### Which thickness of a film with (11-20) faces gives ZnAlPS (R3m) the wanted electron affinity

To find the thickness of a film with (11-20) faces at which the electron affinity of ZnAlPS (R3m) is 4.170 eV, within 0.030 eV, I ran a series of calculations with HISS in the unnamed code. Before these calculations, the structures were relaxed with HSE06. Bear in mind that the calculations can be set up at 5.7, 9.6, 13.4 and 17.2 Å and at no other settings.

The first setting was 13.4 Å, with a result of 3.715 eV.

The value was too low. A single run says nothing about the direction, so the second run went to 17.2 Å, where the result was 3.632 eV.

That step went the wrong way, so I tried 9.6 Å, on the other side, which gave 3.755 eV.

This was in the right direction but still short, so I continued to 5.7 Å and got 4.177 eV.

Since this lies within the tolerance, the search was complete after four runs.